## Finding the share of Al replaced by Ga that gives Al2O3 (R-3) the wanted maximum zone-centre vibration frequency

The aim was to find the share of Al replaced by Ga at which Al2O3 (R-3) has a maximum zone-centre vibration frequency of 712 cm⁻¹, to within 4 cm⁻¹, using PBE calculations in VASP 6.6.1. The available runs are restricted to 0, 25, 50, 75 and 100 %, and intermediate settings were not computed.

At 75 %, the starting point, the result is 654 cm⁻¹. This is too low, and since one run does not show which way to go, we made a second run at 50 %, which gives 674 cm⁻¹. The last two runs, joined by a straight line, suggest roughly 2 %, and the nearest setting we could use, 0 %, yields 713 cm⁻¹. This is within the tolerance, which ends the search after three runs.